Which of 16 films with (10-11) faces has a surface energy of 0.339 J/m², within 0.060 J/m²? Calculations with PBE in Quantum ESPRESSO are run for one candidate at a time.

Previous calculations have determined the mean nearest-neighbour distance of all candidates. The table gives these results.

```
candidate          crystal structure    film  mean nearest-neighbour distance (Å)
Li6TeO6(10-11)                   R-3   5.0 Å                                1.895
GeBi2Te2S2(10-11)               R-3m  10.6 Å                                2.713
Li2HfN2(10-11)                 P-3m1   5.0 Å                                2.045
CaAl2Ge2(10-11)                P-3m1   9.7 Å                                2.620
In2Ag(10-11)                   P-3m1   5.4 Å                                2.865
In2O3(10-11)                    R-3c   9.2 Å                                2.085
Cu3Pd2(10-11)                   R-3m   7.0 Å                                2.520
GeSb2Te4(10-11)                 R-3m  11.2 Å                                2.883
In2S3(10-11)                    R-3c   8.2 Å                                2.571
AgAu(10-11)                     R-3m   5.0 Å                                2.781
Bi(10-11)                       R-3m  11.3 Å                                3.126
Rh(10-11)                        hcp   4.2 Å                                2.588
Sb(10-11)                       R-3m   7.2 Å                                2.969
SrAl2Si2(10-11)                P-3m1   9.8 Å                                2.607
LaI3(10-11)                   P6_3/m   8.0 Å                                3.133
In(10-11)                       R-3m  14.4 Å                                3.263
```

Earlier work on films with (10-11) faces links the mean nearest-neighbour distance to the surface energy inversely. Where the mean nearest-neighbour distance is larger, the surface energy mostly falls. This guides the selection. The search starts with Rh(10-11), which gives 2.155 J/m². This result is too high. A crystal with a larger mean nearest-neighbour distance is taken next. This is In(10-11), with a mean nearest-neighbour distance of 3.263 Å, and it gives 0.298 J/m². With this result the sought crystal is found. The search is complete.